For GaInN2 (Cm), the goal is a density of 6.060 g/cm³ within 0.050 g/cm³, and PBE calculations in VASP are used to find the share of Ga replaced by Al that achieves it. Only the settings 0, 33.3, 66.7 and 100 % were available for the calculations, and any answer must be drawn from them.

At 0 %, the initial run gives 6.391 g/cm³.

With the first run at a limit of the range and its value too high, the search could move in one direction only. It turned next to 66.7 %, and the result was 5.728 g/cm³.

From the last two runs, a linear estimate puts the target at roughly 33 %. At 33.3 %, the closest setting available, the result is 6.068 g/cm³.

The value is therefore acceptable, and the search concludes after three runs in total.

The table below lists every run described above, in the order in which it was made.

| share replaced (%) | density (g/cm³) |
|---|---|
| 0 | 6.391 |
| 66.7 | 5.728 |
| 33.3 | 6.068 |